To find the biaxial strain in the (001) plane giving MgZnSnO4 (Imma) a volume per atom of 11.86 Å³ (tolerance 0.01 Å³), a series of SevenNet-l3i5 calculations was carried out in SevenNet 0.13.0. The settings open to calculation are limited to 0, +0.8, +1.6 and +2.4 %.

At +1.6 %, the first calculation gives 11.97 Å³.

At this stage the result is too high. It is known that stretching a crystal usually gives it more volume, so the search moved to +0.8 %, which gave 11.92 Å³.

On a linear estimate from the two latest runs, the target lies near -0.16 %. The nearest setting is 0 %, giving 11.86 Å³.

This meets the target within the tolerance, so the search is complete after three runs.